The goal is a lattice parameter a of 4.91 Å for Ag2O (Pn-3m), with a tolerance of 0.03 Å. We vary the share of O replaced by S and calculate each case with r2SCAN+D3(BJ)-ATM in the unnamed code. Runs can only be made at 0, 25, 50, 75 and 100 %.

At 0 %, the starting point, the value comes out as 4.74 Å.

The opening run, at one extreme of the settings, fell short of the target. Because of this, only settings on one side are left. We try 25 % next and obtain 4.90 Å. The run at 25 % gives 4.90 Å, which is close enough to 4.91 Å. The search ends after two runs.